Share of Pt replaced by Pd required for a target bulk modulus in Pt (fcc)

The target is a bulk modulus of 218.4 GPa for Pt (fcc), within 3.0 GPa, and the setting to be found is the share of Pt replaced by Pd. All runs use PET-OMAD-S in UPET 0.3.1. Runs are possible at 0, 25, 50, 75 and 100 % and at no other setting.

The search begins at 50 %. The result is 237.9 GPa.
This is too high, and one run alone does not show which way to go, so a second run is made at 75 %. It gives 220.3 GPa.
This is within the tolerance, so the search ends here after two runs.